Here we search 9 crystals of two elements for one with a basal-plane Drude plasma energy of 6.940 eV, with a tolerance of 0.200 eV. Each step is a PBEsol calculation in FLEUR MaX-R8.1 for a single candidate. Before these calculations, the crystal structures had been relaxed with a different method, PBE.

The table below lists the Fermi velocity of each candidate, taken from earlier calculations.

| candidate | mean Fermi velocity (×10⁵ m/s) |
|---|---|
| HfH2 (I4/mmm) | 4.8 |
| NbIr (P4/mmm) | 6.1 |
| AlAg (WC type) | 10.0 |
| IrRu (WC type) | 5.1 |
| AgAu (P4/mmm) | 12.1 |
| ZrH2 (I4/mmm) | 4.2 |
| NbRh (P4/mmm) | 5.9 |
| AuPt (P4/mmm) | 4.7 |
| LiPt (WC type) | 8.5 |

A useful pattern from earlier results: among crystals of two elements, a higher Fermi velocity mostly comes with a higher basal-plane Drude plasma energy. We will use this as a guide. We start with AgAu. The calculation gives 8.420 eV. We are above the target, so we go to AlAg, whose Fermi velocity of 10.0 ×10⁵ m/s is lower. This gives 6.895 eV. We are now close enough to the target of 6.940 eV, and this crystal is the one we wanted.